The task was to identify which of 11 crystals that contain zirconium has a shear modulus of 66 GPa within 4 GPa. The shear modulus was computed successively for individual candidates with PET-OMAD-S+D3(BJ) in UPET 0.3.1. For each candidate, the formation energy is already available from earlier calculations and is given in the table below.

| candidate | structure | formation energy (eV/atom) |
|---|---|---|
| ZrTiN2Cl2 | P2/m | -1.848 |
| ZrHfPb2S6 | Pmc2_1 | -1.290 |
| Zr3Si3N8 | P-6 | -1.247 |
| ZrSi7C8 | Pm | -0.174 |
| ZrRhAs | half-Heusler | -1.024 |
| ZrSi5C6 | P31m | -0.195 |
| ZrHfSi2Se2 | Imma | -1.218 |
| ZrHf3Si4Se4 | I4mm | -1.195 |
| Zr3Si3N8 | C2 | -1.347 |
| Zr2SiN4 | I-42d | -1.513 |
| ZrHf3Pb4S12 | Pm | -1.294 |

Earlier results establish a tendency within crystals that contain zirconium: those with a higher formation energy mostly have a higher shear modulus. The candidates were chosen with this in mind. We began with ZrHf3Pb4S12, for which the shear modulus is 27 GPa. The value lies below the target. The next candidate, ZrRhAs, has a higher formation energy of -1.024 eV/atom and gives 65 GPa. As this value matches the target within the tolerance, the search ends with this crystal, after two runs in total.